### Setting the maximum gap near the Fermi level of AlP (wurtzite) by varying the share of Al replaced by Sn

The question is which share of Al replaced by Sn gives AlP (wurtzite) a maximum gap near the Fermi level of 2.140 eV, with a tolerance of 0.060 eV. mBJ calculations in VASP settle it. Geometries come from a prior relaxation with LDA. The choice is limited to 0, 5.56, 12.5 and 25 %, since calculations are possible at these settings and at no others.

The search begins at 12.5 %, with a result of 1.754 eV. That is too low, and one run does not show which way to go, so a second run follows at 5.56 %. It gives 2.174 eV. This is within the tolerance. The search is complete after two runs.